# Finding the share of Hf replaced by Si that gives HfO2 (rutile) a chosen lattice parameter c

What share of Hf replaced by Si brings the lattice parameter c of HfO2 (rutile) to 2.842 Å? We accept anything within 0.030 Å and find it with PBEsol calculations in VASP. Keep in mind that runs are possible only at 0, 25, 50, 75 and 100 %, and at no other setting.

We begin at 0 %, which gives 3.198 Å. Since the first run sat at one end of the range and its value was already too high, there is only one direction left to go. So we move to 50 %, which gives 2.984 Å. If we draw a straight line through the last two points, it hits the target near 83 %. So we run at 75 %, the closest available setting, and get 2.846 Å. This result is close enough to the target of 2.842 Å, which ends the search.